Finding a wanted ionisation energy among films that contain antimony

The question is which of 11 films that contain antimony has an ionisation energy of 3.4 eV, within 0.1 eV. I calculated the ionisation energy for one candidate at a time, with WC in SIESTA. The crystal structures had been relaxed beforehand with PBEsol, a different method from the one used here. I looked up the band gap for each candidate in earlier calculations. The table below lists them.

| candidate | crystal structure | film | band gap (eV) |
|---|---|---|---|
| Ga5SbAs4(11-20) | R3m | 4.1 Å | 1.50 |
| Al2SbP(11-20) | P3m1 | 8.2 Å | 1.23 |
| AlGa2Sb2As(010) | Imm2 | 8.5 Å | 0.68 |
| In2SbAs(110) | – | 9 Å, Sb at the surface | 0.73 |
| BiSbSe3(100) | Pnma | 17.4 Å | 0.97 |
| Y2CoAgSb2(11-20) | R3m | 9.1 Å | 0.19 |
| GaIn2SbAs2(11-20) | P3m1 | 8.6 Å | 0.96 |
| ZnSb(010) | Pbca | 3.8 Å | 1.04 |
| In3SbAsP(010) | Cm | 6.5 Å | 0.36 |
| InBSbP(11-20) | P3m1 | 7.8 Å | 0.83 |
| GaIn4Sb5(100) | Imm2 | 4.6 Å | 1.14 |

The choice was guided by earlier results for films that contain antimony. In those, a larger band gap mostly came with a higher ionisation energy. AlGa2Sb2As(010) came first. Its ionisation energy is 4.6 eV. The value is too high. Next came Y2CoAgSb2(11-20), with a smaller band gap of 0.19 eV. That gives 3.4 eV. That matches the target of 3.4 eV. The search ends with this crystal, after two runs.